At which biaxial strain in the (001) plane does the volume per atom of BaAl4 (I4/mmm) reach 23.359 Å³, within 0.050 Å³? I answer this question with calculations using PBEsol in VASP. The available data are limited to the settings -1.5, -0.75, 0, +0.75 and +1.5 %.

The run at 0 %, with which I began, gives 22.908 Å³. It is known that stretching a crystal usually gives it more volume. With the current value too low, this points me towards +1.5 %, where the result is 23.377 Å³. With this result inside the tolerance, no further runs are needed. The search took two runs. Interpolation between the calculated points places exactly 23.359 Å³ at approximately +1.442 %.